For GaCuSe2 (P6_3/mmc), we look for the biaxial strain in the (0001) plane at which the volume per atom equals 23.3 Å³ within a tolerance of 0.1 Å³. The answer is found by running PBEsol calculations in GPAW at several settings. Because runs are possible only at -3, -1.5, 0, +1.5 and +3 %, any setting outside this list lies beyond what the data set can address.

The initial run is made at 0 % and gives 22.5 Å³. The result up to here was too low. Given that stretching a crystal usually gives it more volume, the appropriate next setting was +1.5 %, and it gave 23.1 Å³. That step moved toward the target without reaching it. Going further in the same direction, the run at +3 % gives 23.6 Å³. Although the target of 23.3 Å³ lies between the results of +1.5 % and +3 %, which are neighbours among the available settings, neither result is within the tolerance, so no setting was found. Of the two, +1.5 % is closer, at 23.1 Å³, and a straight line through both results reaches the target near +2.1 %.